Our search covers 9 crystals of space group Cm. The target is a mean nearest-neighbour distance of 2.416 Å with a tolerance of 0.020 Å. Each step is one calculation with PBE in VASP.

The mean atomic mass of every candidate is known beforehand and is shown below.

| candidate | mean atomic mass (u) |
|---|---|
| Ge3Sn8C3 | 86.0 |
| GaSb2AsP2 | 75.0 |
| Zr2FeSe2S2 | 65.8 |
| SiGe2PbSe5 | 86.2 |
| YSc2In3N6 | 50.6 |
| SiGeSnN4 | 39.4 |
| MgCdTe2 | 98.0 |
| LiAgN2O4 | 25.9 |
| Si5Ge7 | 54.1 |

Among crystals of space group Cm, a higher mean atomic mass has mostly gone with a larger mean nearest-neighbour distance in earlier results. This helps us decide which candidate to try.

The first candidate is SiGeSnN4, which gives 1.945 Å. We are below the target, so the next crystal should have a higher mean atomic mass. Zr2FeSe2S2 fits, with 65.8 u, and gives 2.413 Å. This crystal meets the target of 2.416 Å. The search took two runs.